Mn3Fe3Sn2 (P-6m2): finding the biaxial strain in the (0001) plane that gives a chosen mean nearest-neighbour distance

We seek the biaxial strain in the (0001) plane at which the mean nearest-neighbour distance of Mn3Fe3Sn2 (P-6m2) comes to 2.50 Å, within 0.01 Å. Each run is a calculation with MACE-MPA-0 in MACE. Only the settings -3, -1.5, 0, +1.5 and +3 % can be computed.

Starting at 0 %, we obtain 2.54 Å. The value so far is too high. It is known that stretching a crystal usually moves its atoms apart. The next setting is therefore -3 %, on the side this points to. It gives 2.50 Å. With this result the target is met within the tolerance. In total the search took two runs.